Target: a volume per atom of 16.7 Å³ ± 0.2 Å³ for Ir (fcc). Setting varied: share of Ir replaced by Ag. Method: PBE, run in VASP 6.6.1. Only the settings 0, 25, 50, 75 and 100 % are available for runs.

The first run, at 0 %, gives 14.5 Å³. The value from the first run, taken at an end of the range, is too low. This leaves the settings on one side only, and 25 % comes next, giving 15.2 Å³.

The last two runs give a linear estimate of about 79 %. At 75 %, the nearest available setting, the result is 16.8 Å³. With 16.8 Å³, the setting 75 % meets the target of 16.7 Å³.